In this part we want to find which of 9 crystals of four elements has a band gap of 3.7 eV, within 0.1 eV. The band gap is calculated for one candidate at a time with revPBE+D3(BJ) in CP2K 2026.2. Before these calculations, the crystal structures had been relaxed with r2SCAN. The known mean atomic mass values of the candidates are these:

```
candidate    structure  mean atomic mass (u)
Al3InP2O10          P1                    26
Ba3Al3Si2Ge        R32                    69
Al2SnPbO6        I-42m                    48
Zn4SiGe3N8          P1                    39
Cs2NaBiI6        Fm-3m                   126
CaAl2SnO6          R32                    31
Al2GaIn3As6         Pm                    76
AlIn3P2O10          P1                    37
SrAl2SnO6        I-42m                    36
```

For crystals of four elements, a higher mean atomic mass usually goes along with a smaller band gap, based on earlier results. This helped us choose the next candidate.

For Ba3Al3Si2Ge, our first candidate, we get a band gap of 0.0 eV. The value is below the target, so we picked Al3InP2O10, which has a lower mean atomic mass (26 u). Its result is 3.7 eV. This crystal fits the target of 3.7 eV, and the search ends after two runs.